Selecting from films that contain boron by net spin moment per atom

Among 13 films that contain boron, we seek one with a net spin moment per atom of 0.8 μB ± 0.1 μB, computing candidates in turn with PBEsol using VASP.

Each candidate's density of states near the Fermi level, taken from earlier calculations, is listed in the table.

```
candidate         crystal structure                     film  DOS within 0.2 eV of the Fermi level (states/eV per atom)
Mg2MnB6(001)                   C2/m                   18.4 Å                                                       0.33
MnFe3B4(001)                      –   8 Å, Mn at the surface                                                       0.66
CrFeB2(010)                  Pmc2_1                    8.1 Å                                                       0.69
Mn2Al3B10(10-11)                  –  10 Å, Mn at the surface                                                       0.30
FeNiB(110)                     Fmmm                    5.3 Å                                                       0.77
Fe3NiB2(110)                   Fmm2                    7.2 Å                                                       0.69
Fe3CoB4(001)                      –   8 Å, Co at the surface                                                       0.71
V2Cr3B10(11-20)                   –    7 Å, V at the surface                                                       0.67
Fe2Ni3PdB3(010)                   –   8 Å, Pd at the surface                                                       0.70
Ga2Fe3B10(010)                    –   8 Å, Ga at the surface                                                       0.26
MnCoB2(100)                  Pmn2_1                    9.0 Å                                                       0.51
MnFe2Ni3B6(010)                   –   9 Å, Mn at the surface                                                       0.45
MnFeCo2B4(010)                    –   8 Å, Mn at the surface                                                       0.69
```

Earlier results for films that contain boron show that a higher density of states near the Fermi level mostly goes with a larger net spin moment per atom, which guides the choice.

The calculation begins with Fe2Ni3PdB3(010) and yields 0.4 μB.

The result falls short of the target. Next is FeNiB(110), with a higher density of states near the Fermi level of 0.77 states/eV per atom, which yields 0.8 μB.

This is the crystal sought, found after two runs.